Which strain along [001] under uniaxial stress gives InTlBrCl (P4mm) the wanted minimum direct gap

The task for InTlBrCl (P4mm) is to find the strain along [001] under uniaxial stress that brings its minimum direct gap to 1.72 eV, within 0.01 eV, using PBE calculations in VASP. Runs can be done at -1, 0, +1 and +2 % only.

Starting point 0 % yields 1.76 eV. The value lies above the target. Since one run cannot tell which direction helps, a second is made at -1 %, with 1.72 eV. Close enough to 1.72 eV. Done after two runs.